The question is which of 13 crystals of space group C2/m reaches a minimum direct gap of 1.886 eV to within 0.100 eV. Candidates are calculated one after another with PBEsol in VASP 6.6.1. Before these calculations, all structures were relaxed with PBE.

Already available for all candidates is the mean atomic mass, tabulated below.

<table>
<tr><th>candidate</th><th>mean atomic mass (u)</th></tr>
<tr><td>AlInO3</td><td>38.0</td></tr>
<tr><td>NaBiO2</td><td>66.0</td></tr>
<tr><td>AlGaS3</td><td>38.6</td></tr>
<tr><td>YSc2AlN4</td><td>32.7</td></tr>
<tr><td>Sc2InN3</td><td>41.1</td></tr>
<tr><td>ZrTiO4</td><td>33.8</td></tr>
<tr><td>Si2Ge</td><td>42.9</td></tr>
<tr><td>Lu4ZrSe4O4</td><td>90.1</td></tr>
<tr><td>Mg2As2O7</td><td>28.2</td></tr>
<tr><td>ScGaO3</td><td>32.5</td></tr>
<tr><td>Al2O3</td><td>20.4</td></tr>
<tr><td>In2Si2O7</td><td>36.2</td></tr>
<tr><td>RbAu3S2</td><td>123.4</td></tr>
</table>

Earlier results for crystals of space group C2/m show that those with a higher mean atomic mass mostly have a smaller minimum direct gap. This guides the choice of candidates.

The first candidate is NaBiO2, and its minimum direct gap comes out at 1.582 eV.

Below target. Next: Si2Ge, lower mean atomic mass (42.9 u). Result: 0.287 eV.

Against the rule of thumb, Si2Ge lies further from the target than before. The mean atomic mass evidently does not decide the matter alone, and the search goes on. Since the value lies below the target, Mg2As2O7 is chosen for its lower mean atomic mass of 28.2 u. Its result is 3.118 eV.

On a linear estimate the target corresponds to a mean atomic mass of about 34.6 u. Among those left, ZrTiO4 lies closest with 33.8 u. Its result is 2.820 eV.

Above target. Next: Sc2InN3, higher mean atomic mass (41.1 u). Result: 1.253 eV.

The last two results, taken on a straight line, point to a mean atomic mass of about 38.2 u. The next candidate is therefore AlInO3 (38.0 u), giving 1.885 eV.

The crystal sought has thus been found, and the search is complete.